# Picking one of the films with (11-20) faces by its electron affinity

Goal: find which of 9 films with (11-20) faces has an electron affinity of 3.8 eV, within 0.1 eV. We calculate the electron affinity one candidate at a time with vdW-DF-cx in SIESTA 5.4.2. We take structures that were relaxed beforehand with PBE, not with the method of these calculations.

Earlier calculations supply the band gap of the candidates. They appear in the following table.

```
candidate	crystal structure	film	band gap (eV)
Al4SiC2(11-20)	R-3m	7.1 Å	0.281
ZnBe3Te2S2(11-20)	R3m	5.8 Å	1.444
Ga3AsP2(11-20)	P3m1	5.9 Å	0.432
Sc2Al3N5(11-20)	–	8 Å, Sc at the surface	2.297
GaInN2(11-20)	R3m	10.2 Å	0.658
BaSrO2(11-20)	R-3m	9.6 Å	1.726
Zn2CdHgS4(11-20)	P3m1	10.0 Å	1.671
Al3Ga2N5(11-20)	–	8 Å, Ga at the surface	2.358
CsRbICl(11-20)	R3m	7.7 Å	3.585
```

Within films with (11-20) faces, earlier results show that a larger band gap mostly means a smaller electron affinity. The search relies on this rule for these crystals only.

We start with BaSrO2(11-20) and get 0.4 eV. Below target, so a smaller band gap is next: Al4SiC2(11-20) (0.281 eV) gives 3.8 eV. This crystal fits 3.8 eV, so the search closes after two runs.